This section finds the strain along [001] under uniaxial stress at which the volume per atom of PdO2 (I4_1/amd) comes to 12.990 Å³, within 0.006 Å³, using calculations with CHGNet 0.3.0 in the chgnet package. Calculations are available only at -1.5, -1, -0.5 and 0 %.

Starting at 0 %, the result is 13.076 Å³. So far the value is too high. It is known that stretching a crystal usually gives it more volume, and this points to -0.5 % as the next setting. The calculation there gives 13.044 Å³. On a straight line through the last two runs, the target falls at roughly -1.34 %. The next run is therefore at -1.5 %, which gives 12.976 Å³. The results at -1.5 % and -0.5 % bracket the target. The next setting, -1 %, lies between them and gives 13.007 Å³. Since -1.5 % and -1 % are neighbouring settings whose results bracket the target of 12.990 Å³, and neither is within the tolerance, no setting fits. The best available is -1.5 %, giving 12.976 Å³. Joining the two results by a straight line suggests about -1.27 %.